# Searching films with (001) faces that contain sulfur for a wanted electron affinity

This entry searches 9 films with (001) faces that contain sulfur for one with an electron affinity of 4.9 eV, allowing 0.1 eV. I calculate candidates in turn with PBEsol, using the unnamed plane-wave code. Earlier calculations provide the band gap for all candidates, listed here.

```
candidate,crystal structure,film,band gap (eV)
PbS(001),rock salt,11.8 Å,1.1
Hf2SO3(001),–,"10 Å, S at the surface",2.7
Zr5Si5S4O16(001),–,"13 Å, S at the surface",1.3
BaTiS4(001),C2/c,13.9 Å,1.2
ZrS2(001),P2_1/c,15.6 Å,0.9
Bi2SO2(001),Pnnm,7.6 Å,1.6
La5Bi5S2O18(001),–,"10 Å, S at the surface",0.3
Li2SO4(001),P2_1/c,7.9 Å,5.8
CaS(001),rock salt,8.5 Å,2.4
```

The choice is guided by earlier results for films with (001) faces that contain sulfur. In these, crystals with a larger band gap mostly have a smaller electron affinity.

The calculation for Bi2SO2(001), the first candidate, gives 3.3 eV. Below target. The next choice is La5Bi5S2O18(001), with a smaller band gap of 0.3 eV, giving 5.6 eV. The last two results, on a straight line, call for a band gap near 0.7 eV. ZrS2(001) comes closest with 0.9 eV and gives 4.5 eV. Summary after three runs: the search found no crystal. With 4.9 eV as the target, the search rule and the results in hand place the wanted band gap between 0.3 eV and 0.9 eV, and no remaining candidate has a value there. The closest result was 4.5 eV, for ZrS2(001).